# Screening zinc vacancies by defect formation energy

Among 12 zinc vacancies, I search for a defect formation energy of 3.3 eV within 0.2 eV, using PET-OMat-S in UPET 0.3.1 for one candidate after another. I list below the outward shift of the neighbours of each candidate, as known from earlier calculations.

| candidate | crystal structure | defect | mean outward shift of neighbours (Å) |
|---|---|---|---|
| ZnCr2Se4 | spinel | Zn vacancy, cell of 27 atoms | -0.01 |
| BaZnAsF | P4/nmm | Zn vacancy, cell of 31 atoms | 0.03 |
| MgZnCd2O4 | P3m1 | Zn vacancy, cell of 31 atoms | 0.25 |
| ZnO | I4/mmm | Zn vacancy, −0.8% biaxial strain in the (001) plane, cell of 31 atoms | 0.15 |
| ZnCdTe2 | R3m | Zn vacancy, cell of 27 atoms | -0.10 |
| ZnGeP2 | P-4m2 | Zn vacancy, cell of 31 atoms | -0.24 |
| Zn6TeSe3S2 | Pm | Zn vacancy (site 1 of 6), cell of 23 atoms | -0.09 |
| Zn3TeSeS | P3m1 | Zn vacancy (next to 4 Te), cell of 35 atoms | -0.24 |
| MgZn4CdO6 | P3m1 | Zn vacancy (site 1 of 4), cell of 35 atoms | 0.38 |
| ZnTe | zinc blende | Zn vacancy, cell of 31 atoms | -0.16 |
| Zn2SiO4 | I-42d | Zn vacancy, cell of 27 atoms | 0.11 |
| ZnGa2O4 | spinel | Zn vacancy, cell of 27 atoms | 0.12 |

My choice was guided by earlier results for zinc vacancies. In these, a larger outward shift of the neighbours mostly comes with a higher defect formation energy.

1. My first calculation is for the Zn vacancy in ZnTe and gives 2.2 eV.
2. To bring the value up, I pick the Zn vacancy in ZnCr2Se4, with a larger outward shift of the neighbours (-0.01 Å), and get 1.6 eV.
3. The result for the Zn vacancy in ZnCr2Se4 moved away from the target, against the rule of thumb, so the outward shift of the neighbours is not all that counts. I continue the search. Since the value is below the target, I choose the Zn vacancy in ZnO, whose outward shift of the neighbours is larger at 0.15 Å. Its result is 3.3 eV.

With this result, the search is complete. This is the crystal I was after.